**Picking a crystal by its volume per atom among crystals of space group P-4m2**

Out of 12 crystals of space group P-4m2, we want the one with a volume per atom of 28.43 Å³, give or take 0.60 Å³. Each candidate gets its own LDA run in CP2K 2026.2.

What we know going in is the mean atomic mass of every candidate:

| candidate | mean atomic mass (u) |
|---|---|
| ZrTiCo2Sb2 | 83 |
| GaAlAs2 | 62 |
| Ga2PN | 46 |
| B2PN | 17 |
| Zn3CdS4 | 55 |
| AlGa3P4 | 45 |
| ZrTiCo2Bi2 | 112 |
| Al2PN | 25 |
| YInN2 | 58 |
| In5TlBi6 | 169 |
| K2Ge2Br3Cl3 | 57 |
| Si3Sn | 51 |

Earlier results for crystals of space group P-4m2 show a pattern. Those with a higher mean atomic mass mostly have a larger volume per atom. We use that to pick the next candidate. Let's begin with Ga2PN. We get 15.13 Å³. Below target. Next is ZrTiCo2Bi2, whose mean atomic mass is higher, at 112 u. We get 18.07 Å³. Too low. So next we want a higher mean atomic mass. That's In5TlBi6, at 169 u. It gives 28.90 Å³. That is within the tolerance of the target. So we have found it, after three runs.